**Setting the in-plane stress of CuCSN (P6_3mc) by way of the biaxial strain in the (10-10) plane**

We look for the biaxial strain in the (10-10) plane that brings the in-plane stress of CuCSN (P6_3mc) to 0.53 GPa (tolerance 0.10 GPa), calculating with optPBE-vdW in VASP. Only a fixed set of settings can be run here: -1, -0.5, +0.5 and +1 %.

A first run at −1 % comes out at −1.16 GPa. So far the result is too low. We know that more stretching needs more tensile stress. That points to −0.5 %, which gives −0.58 GPa.

A linear estimate from the last two points puts the target near +0.46 %. We run the closest available setting, +0.5 %, and get 0.54 GPa. That matches 0.53 GPa within the tolerance, so no more runs are needed.

Below is a summary of the runs, in the sequence they were carried out.

```
strain (%),in-plane stress (GPa)
-1,-1.16
-0.5,-0.58
0.5,0.54
```